Runs with PBEsol in GPAW 26.7.0 search for the strain along [111] under uniaxial stress that brings the transverse strain of BaPtP (P2_13) to −0.862 %, within 0.090 %. The available settings are -3, -1.5, +1.5 and +3 %, and nothing in between can be run.

Run one: +1.5 %, giving −0.448 %. Current value: too high. It is known that a crystal that is stretched in one direction usually shrinks across it. Accordingly, +3 % comes next and gives −0.865 %.

Here the search ends, since the result is within the tolerance. Exactly −0.862 % lies at about +2.99 %, interpolating between runs.